Searching among crystals of the Cu3Au type for a wanted density

Among 9 crystals of the Cu3Au type, I searched for the one whose density is 5.43 g/cm³, with a tolerance of 0.30 g/cm³. I calculated the density for each candidate in turn using PBE in the unnamed code. The candidates and their known mean atomic mass are given in the following table.

\begin{tabular}{lr}
\hline
candidate & mean atomic mass (u) \\
\hline
PtAs3 & 104.96 \\
BeAs3 & 58.44 \\
K3Br & 49.30 \\
PtC3 & 57.78 \\
BaNa3 & 51.58 \\
Ga3Mo & 76.28 \\
NiH3 & 15.43 \\
InSb3 & 120.03 \\
CsMg3 & 51.46 \\
\hline
\end{tabular}

Earlier results for crystals of the Cu3Au type show that those with a higher mean atomic mass mostly have a higher density. I used this to guide my choice. I started with BaNa3, which gave 1.85 g/cm³. Because the result was too low, I looked for a higher mean atomic mass and chose Ga3Mo at 76.28 u. I got 8.11 g/cm³. A linear estimate from the last two results pointed to a mean atomic mass of about 65.71 u. I picked BeAs3, with 58.44 u, as the closest remaining crystal and obtained 5.61 g/cm³. I took this crystal as the answer, having made three runs.